Sought is the one among 10 sheets that contain tungsten whose ionisation energy equals 5.293 eV within 0.030 eV. Each candidate is calculated in turn with LDA using SIESTA 5.4.2. The crystal structures were relaxed with PBE+D3(BJ) before these calculations. Earlier calculations give the following values of band gap for the candidates.

```
candidate          form  band gap (eV)
W2Se3S     single layer           1.72
W3MoS8     single layer           1.87
WSe2           4 layers           1.03
W5Se4S6    single layer           1.85
WMo2Se6    single layer           1.59
WMoO4      single layer           1.11
WTeSe          4 layers           0.57
WMoSe4         4 layers           0.91
WMoS4      single layer           1.83
WMoTe2Se2  single layer           1.34
```

Earlier results for sheets that contain tungsten show that those with a larger band gap mostly also have a higher ionisation energy. This guides the choice of candidates.

The search begins with WTeSe, which gives 4.291 eV.

Since the result is too low, the next candidate has a larger band gap. WMoO4, with 1.11 eV, gives 6.739 eV.

A straight line through the last two results puts the target at a band gap of about 0.79 eV. Of the candidates left, WMoSe4 comes nearest (0.91 eV), and it gives 5.278 eV.

WMoSe4 meets the target with 5.278 eV, after three runs.